# Finding the strain along [0001] under uniaxial stress that gives AlB2AsP2 (P3m1) a chosen mean nearest-neighbour distance

Aim of this experiment: find the strain along [0001] under uniaxial stress that brings the mean nearest-neighbour distance of AlB2AsP2 (P3m1) to 2.0429 Å (tolerance 0.0020 Å). Method: TPSS, as implemented in VASP. In this protocol, the allowed settings are fixed to -1.2, 0, +1.2 and +2.4 %. Intermediate settings cannot be run.

Run 1 is made at −1.2 %. Result: 2.0328 Å. Known from physics: stretching a crystal usually moves its atoms apart. With the current value too low, the search moves to +1.2 % and obtains 2.0533 Å.

A straight line through the last two runs reaches the target at about 0.0 %. The nearest available setting is 0 %, which gives 2.0428 Å. This lies within the tolerance around the target of 2.0429 Å, so the search ends after three runs.